Tuning the minimum direct gap of WSnO5 (Pmm2) through the pressure

In this example we search for a value of the pressure. At that value, the minimum direct gap of WSnO5 (Pmm2) should be 0.90 eV, give or take 0.01 eV. We use LAK in VASP for every run. The structures used here were not relaxed with the same method. They were relaxed beforehand with r2SCAN. Keep in mind that only a few settings are available. They are 0, 4, 8 and 12 GPa.

The first run is at 0 GPa. It gives 0.92 eV. The first run sat at one end of the range of settings, and its result came out too high. That leaves settings on one side only. The next run, at 4 GPa, gives 0.89 eV.

This is within the tolerance. So the search stops here. We can also estimate the exact setting. Interpolating between the runs, exactly 0.90 eV is reached at about 2.67 GPa.